Which strain along [110] under uniaxial stress gives BeTe (zinc blende) a transverse strain of -0.525 %, to within 0.050 %? We find out by calculating with PET-MAD-S 1.6 in UPET 0.3.1. The settings we can actually compute are -2.4, -1.2, +1.2 and +2.4 %, and that is the full list.

At -2.4 %, our first calculation gives 0.494 %. Right now we are too high. Here the physics helps: a crystal that is stretched in one direction usually shrinks across it. That points us to +1.2 %, which gives -0.248 %.

We take a linear estimate through the last two runs: about +2.5 %. The nearest available setting, +2.4 %, gives -0.497 %. We now hit -0.525 % within the tolerance, which finishes the search after three runs.